This section finds, by PBE calculations in VASP, the pressure at which the maximum zone-centre phonon frequency without LO shift of KBiO2 (R-3m) comes within 3 cm⁻¹ of 432 cm⁻¹. Calculations are available only at 0, 5, 10 and 15 GPa.

Starting at 0 GPa, the value obtained is 383 cm⁻¹. Run 1 was placed at a boundary setting and returned a value below the target. All remaining candidates lie on one side of it. The next run, at 10 GPa, returned 432 cm⁻¹. The deviation from the target 432 cm⁻¹ is within the tolerance, so the search stops here.